Which of 9 crystals of space group F-43m reaches an elastic constant C12 of 89.3 GPa, within 2.0 GPa? Each candidate is calculated in turn with PET-OMat-S in UPET 0.3.1. For each candidate the volume per atom is known from earlier calculations and appears in the following table.

```
candidate   volume per atom (Å³)
LiAlAgAu                    16.2
ZrInFeCo                    15.4
Mg2CuGe                     17.4
TaMnAlNi                    13.4
Mg2AuGe                     18.9
LiNdMgHg                    24.3
LiAlCo4Se8                  19.0
Mg2AgGe                     19.5
Mg2AlTl                     22.7
```

Since earlier results for crystals of space group F-43m mostly pair a larger volume per atom with a lower elastic constant C12, the search is steered accordingly.

1. The search starts with Mg2CuGe, which gives 68.8 GPa.
2. Since the result is too low, ZrInFeCo is taken next, with its smaller volume per atom of 15.4 Å³. It gives 90.3 GPa.

This is the crystal in question, and no further candidates need be examined.